Tuning the heat capacity at 300 K of YAs (rock salt) by share of As replaced by P

Question: at which share of As replaced by P does the heat capacity at 300 K of YAs (rock salt) reach 23.70 J/(K·mol of atoms), within 0.05 J/(K·mol of atoms)? Calculations with PBEsol in VASP are used to answer it. Runs are available only at 0, 25, 50, 75 and 100 %.

A first calculation at 75 % returns 23.27 J/(K·mol of atoms). That is too low, and one run does not show which way to go. A second run at 50 % gives 23.55 J/(K·mol of atoms). On a linear estimate the target lies at about 37 %. Running at the nearest available setting, 25 %, yields 23.80 J/(K·mol of atoms). For the neighbouring settings 25 % and 50 %, the results sit on either side of 23.70 J/(K·mol of atoms), but neither lies within tolerance. The search closes here without a match. Nearest is 25 % at 23.80 J/(K·mol of atoms), and linear interpolation suggests about 35 %.